Search over 12 crystals of three elements for a linear thermal expansion coefficient at 300 K of 5.1 ×10⁻⁶/K within 1.0 ×10⁻⁶/K. Method: PET-OMAD-S in UPET, one candidate per run. Debye temperature for each candidate, from earlier calculations:

| candidate | elastic Debye temperature (K) |
|---|---|
| Cd2TeS (Cm) | 176.96 |
| B3PN2 (Imm2) | 1338.71 |
| ZrHfGe2 (P4/mmm) | 307.39 |
| BaPb3F8 (Pm-3m) | 213.96 |
| SrCd2As2 (P-3m1) | 244.06 |
| ZnCdO2 (R3m) | 282.18 |
| Sr2FeH6 (Fm-3m) | 415.73 |
| GeSnO4 (I4_1md) | 566.20 |
| LiAg3Br4 (Pm-3m) | 159.69 |
| Sc2NiPd (Heusler) | 327.24 |
| BaRu2As2 (I4/mmm) | 269.26 |
| Al3Ga5Au4 (P-43m) | 176.16 |

Among crystals of three elements, a higher Debye temperature has mostly gone with a smaller linear thermal expansion coefficient at 300 K in earlier results, and the choice follows this.

First: LiAg3Br4, giving 31.2 ×10⁻⁶/K. Too high. Next is B3PN2, whose Debye temperature is higher (1338.71 K). Result: 2.4 ×10⁻⁶/K. Below the target, so a lower Debye temperature is needed: GeSnO4, at 566.20 K, gives 5.8 ×10⁻⁶/K. This matches 5.1 ×10⁻⁶/K within the tolerance, so this crystal is the one looked for.